From 11 crystals of two elements, a crystal with an elastic constant C33 of 180.5 GPa, within 10.0 GPa, was sought. Each candidate was calculated individually with r2SCAN in the unnamed plane-wave code.

Values of the volume per atom from earlier calculations are given for all candidates in the table that follows.

| candidate | structure | volume per atom (Å³) |
|---|---|---|
| La2Sb | I4/mmm | 33.021 |
| Hf5Se4 | I4/m | 21.189 |
| MgBe3 | P-6m2 | 11.615 |
| NaIn2 | P6_3/mmc | 26.400 |
| SiGe | R-3m | 21.388 |
| Ca2Sb | I4/mmm | 31.597 |
| Si7Ge5 | P3m1 | 21.159 |
| GeC | P3m1 | 11.905 |
| NbC | NiAs type | 11.219 |
| ZrB2 | P6/mmm | 10.285 |
| NbSi2 | P6_222 | 14.559 |

Candidates were selected using the trend found earlier for crystals of two elements: a larger volume per atom mostly came with a lower elastic constant C33.

The initial candidate, NaIn2, gave an elastic constant C33 of 38.8 GPa.

Since the value fell short of the target, the next candidate had a smaller volume per atom. This was Si7Ge5 (21.159 Å³), which gave 208.8 GPa.

A straight line through the last two results placed the target at a volume per atom of about 22.031 Å³. Of the remaining candidates, SiGe came closest (21.388 Å³) and gave 185.3 GPa.

This crystal met the requirement, and the search ended after three runs.